### Finding a target minimum direct gap for CsSnIBr2 (Amm2) by varying the strain along [001] under uniaxial stress

At which strain along [001] under uniaxial stress does the minimum direct gap of CsSnIBr2 (Amm2) reach 0.30 eV, within 0.01 eV? We answer this with calculations using PBE+D3(BJ) in CP2K 2026.2. Runs are available at -2, -1, 0, +1 and +2 % and at no other settings.

To begin, we try −1 %. The result is 0.27 eV.

This falls short of the target. To find out which way to move, we make a second run at 0 %, which gives 0.30 eV.

That result is close enough to 0.30 eV, and we can stop.